**Screening crystals that contain zinc for a target formation energy**

Which of 15 crystals that contain zinc reaches a formation energy of −0.497 eV/atom, within 0.100 eV/atom? Candidates are calculated one after another with PBEsol in VASP 6.6.1. Candidates and their mean atomic mass, known beforehand:

```
candidate    structure  mean atomic mass (u)
CaZnCd2F8         Immm                    40
ZnCd4Te5            Cm                   115
CaMn4ZnSe8       F-43m                    68
Zn5Te2S3            C2                    68
Mg2ZnHgO4         P4mm                    47
ZnAu2GeTe4         I-4                   130
ZnCdBi4Se8          C2                   118
Hf2ZnPd        Heusler                   132
Mg7ZnTeSeS6         Cm                    40
ZnCuS4          P2_1/c                    43
ZnSiS3              Cc                    38
Zn2BeSe2S         P3m1                    55
ZnGa2S4           Cccm                    48
BaZnF4            R-3m                    46
ZnCd5Bi2P2        Cmmm                   111
```

In earlier results for crystals that contain zinc, the mean atomic mass and the formation energy mostly rise together. A candidate with a higher mean atomic mass is therefore expected to have a higher formation energy. The first candidate is Zn2BeSe2S, with a formation energy of −0.703 eV/atom. CaMn4ZnSe8 follows, chosen for its higher mean atomic mass of 68 u. Result: −0.526 eV/atom. The result lies within the tolerance, so the search stops at this crystal.